## Search over strain along [110] under uniaxial stress for a prescribed transverse strain of MgAlHC (P4/mmm)

The question is at which strain along [110] under uniaxial stress the transverse strain of MgAlHC (P4/mmm) equals 0.5 %, to within 0.1 %. It is answered by r2SCAN calculations carried out in VASP. Runs are available only at the following settings: -1.5, -0.75, +0.75 and +1.5 %.

Starting at +1.5 %, the result is -0.5 %. As a crystal that is stretched in one direction usually shrinks across it, a value that is too low indicates on which side to continue. The next run uses -0.75 % and yields 0.2 %. From a linear estimate the target lies at about -1.71 %. At -1.5 %, the nearest available setting, the value is 0.5 %. The result agrees with the target of 0.5 % within the tolerance. The search is complete after three runs.

Each run described above appears below, ordered by time of execution.

```
strain (%)  transverse strain (%)
1.5                          -0.5
-0.75                         0.2
-1.5                          0.5
```